### A target minimum direct gap among crystals of space group R-3m that contain oxygen

Among 10 crystals of space group R-3m that contain oxygen, we look for one with a minimum direct gap of 3.4 eV, within 0.1 eV. The minimum direct gap is calculated for one candidate at a time with WC in SIESTA. The mean atomic mass of every candidate is already known and is listed in the table below.

| candidate | mean atomic mass (u) |
|---|---|
| Ba2ZnB2O6 | 41.6 |
| RbTlO2 | 80.5 |
| NaBiO2 | 66.0 |
| GaCuO2 | 41.3 |
| Zn2Al3GaO8 | 29.2 |
| Sr2SO | 55.8 |
| CuScO2 | 35.1 |
| RhAgO2 | 60.7 |
| Mg3ZnO4 | 25.3 |
| RbLaO2 | 64.1 |

Earlier results for crystals of space group R-3m that contain oxygen show that those with a higher mean atomic mass mostly have a smaller minimum direct gap. This trend guides the choice among the candidates.

We start with CuScO2. Its minimum direct gap is 2.3 eV. The result is below the target. Turning to a crystal with a lower mean atomic mass, we pick Mg3ZnO4 (25.3 u) and get 3.3 eV. The calculation for Mg3ZnO4 gives 3.3 eV, close enough to 3.4 eV, and the search ends after two runs.